The aim is to find the strain along [0001] under uniaxial stress at which the mean nearest-neighbour distance of TaN (WC type) reaches 2.2482 Å, to within 0.0020 Å. Calculations with r2SCAN in the unnamed plane-wave code are used for this. Only the following settings can be calculated: 0, +1.5, +3 and +4.5 %.

The first run, at 0 %, gives 2.2257 Å. With the result too low and given that stretching a crystal usually moves its atoms apart, the search moves to +1.5 %: 2.2367 Å.

The straight line through the two most recent runs meets the target at about +3.1 %. At +3 %, the nearest setting, the result is 2.2480 Å. The result is close enough to the target, and no further runs are needed.